Which share of Ni replaced by Ir gives Ni2SiGe (Pmm2) a volume per atom of 12.21 Å³, to within 0.10 Å³? We find out by calculating with r2SCAN in the unnamed code. Here the calculations cover 0, 25, 50, 75 and 100 % and no other settings.

We begin with 75 %, which gives 13.77 Å³. That lands above the target. To see which way to go, we run a second time at 25 % and get 12.79 Å³. We're heading the right way and need to go further, so we run 0 % and get 12.16 Å³. With 12.16 Å³ at 0 %, we meet the target of 12.21 Å³ and stop.